# Looking through crystals that contain phosphorus for a given volume per atom

I want to find which of 11 crystals that contain phosphorus has a volume per atom of 12.91 Å³, within 0.90 Å³. I calculate the volume per atom one candidate at a time with PBE in VASP.

For each candidate the table gives the known mean atomic mass.

```
candidate         mean atomic mass (u)
KTaP2 (P-3m1)                       70
Rb3Sb2P3 (Pm-3m)                    74
P2Te (P1)                           63
B2P (R-3m)                          18
Ca2P (Pm)                           37
Ga2PN (Cmmm)                        46
MoSiP3 (P3m1)                       43
BP2 (I-42d)                         24
Rb2P2Te (Pmmm)                      72
Al2P3 (Amm2)                        29
InP (wurtzite)                      73
```

In earlier results for crystals that contain phosphorus, the mean atomic mass and the volume per atom mostly rise together, with a higher mean atomic mass usually meaning a larger volume per atom. This guides my choice.

For B2P, the first candidate, I get 10.39 Å³. To bring the value up I go to a higher mean atomic mass: Al2P3 at 29 u gives 18.66 Å³. Going by a straight line through the last two results, the target lies near a mean atomic mass of 21 u. The closest remaining candidate is BP2, at 24 u, which gives 13.19 Å³. The result is close enough to 12.91 Å³, which makes this the crystal I was after.